We search 15 crystals that contain gallium for one whose band gap equals 2.093 eV within 0.100 eV. Each candidate requires a calculation with G0W0@PBEsol, carried out in VASP 6.6.1. All structures were first relaxed with PBE, and the calculations were then performed on them. For all candidates, the mean atomic mass is known in advance:

| candidate | structure | mean atomic mass (u) |
|---|---|---|
| ScGaO3 | R32 | 33 |
| GaAlAs2 | P-4m2 | 62 |
| AlGa2In3N6 | P31m | 50 |
| Ga3As2P | I-4m2 | 65 |
| YScAlGaN4 | P2/m | 36 |
| Al2GaAs3 | Imm2 | 58 |
| AlGaInAsP2 | Pmm2 | 58 |
| Al2GaInN4 | P-42m | 37 |
| GaAl3N4 | Pmm2 | 26 |
| Al2GaAsP2 | Imm2 | 43 |
| ScAl2GaN4 | Pm | 28 |
| GaIn3O6 | R3 | 51 |
| AlGa3P4 | P-43m | 45 |
| GaAlP2 | P3m1 | 40 |
| AlGa2BP4 | Pm | 38 |

Earlier results for crystals that contain gallium show that those with a higher mean atomic mass mostly have a smaller band gap. This guides the choice of the next candidate. The calculation for Al2GaInN4, the first candidate, yields 2.685 eV. The value is above the target, which points to a higher mean atomic mass. Accordingly, AlGa3P4 (mean atomic mass 45 u) is calculated and gives 2.054 eV. With this value the target of 2.093 eV is met within the tolerance, and this crystal is taken as the one sought.